A target volume per atom among crystals of space group P6_3/mmc

The aim is to find which of 13 crystals of space group P6_3/mmc has a volume per atom of 52.34 Å³, within 0.50 Å³. The volume per atom is calculated for one candidate at a time with r2SCAN+rVV10 in VASP.

The mean atomic mass is already known for each candidate and is listed in the table below.

| candidate | mean atomic mass (u) |
|---|---|
| BN | 12.4 |
| ScN | 29.5 |
| GaP | 50.3 |
| WTe2 | 146.3 |
| TlI | 165.6 |
| NaB | 16.9 |
| Na3P | 25.0 |
| WS2 | 82.7 |
| SiC | 20.0 |
| Cu3P | 55.4 |
| GeC | 42.3 |
| HfSe2 | 112.1 |
| Ti3AlC2 | 32.4 |

The next candidate was chosen using a trend from earlier results for crystals of space group P6_3/mmc: a higher mean atomic mass mostly goes with a larger volume per atom. The first candidate is NaB, and its volume per atom comes out as 14.87 Å³. Too low, so a crystal with a higher mean atomic mass is tried: TlI, at 165.6 u, which gives 52.66 Å³. This crystal meets the target within the tolerance, which ended the search after two runs.